Out of 11 crystals of two elements, which one has a longitudinal speed of sound of 4.872 km/s (within 0.100 km/s)? To find out, we calculated the longitudinal speed of sound for the candidates one after the other, using revPBE in SIESTA. The known mean atomic mass values of the candidates are these:

```
candidate    structure  mean atomic mass (u)
Pd3Pt       Cu3Au type                 128.6
MnPt3       Cu3Au type                 160.0
CdAg           WC type                 110.1
AlNi         CsCl type                  42.8
TiRu         CsCl type                  74.5
AlRu         CsCl type                  64.0
HgO        zinc blende                 108.3
RuSi         CsCl type                  64.6
HfRu         CsCl type                 139.8
FePd3       Cu3Au type                  93.8
NbIr3       Cu3Au type                 167.4
```

For crystals of two elements, a higher mean atomic mass usually goes along with a lower longitudinal speed of sound, based on earlier results. This helped us choose the next candidate.

For Pd3Pt, our first candidate, we get a longitudinal speed of sound of 4.224 km/s. Since this is too low, the next candidate should have a lower mean atomic mass. We chose CdAg (110.1 u) and got 3.314 km/s. Against our rule of thumb, CdAg ends up further from the target. This shows that the mean atomic mass is not the only thing that counts, so we continued the search. Since the value is below the target, AlRu follows, with its lower mean atomic mass of 64.0 u. It gives 6.587 km/s. A straight line through the last two results puts the target at a mean atomic mass of about 88.2 u. Of the candidates left, FePd3 comes nearest (93.8 u), and it gives 4.951 km/s. That is close enough, so this is the one.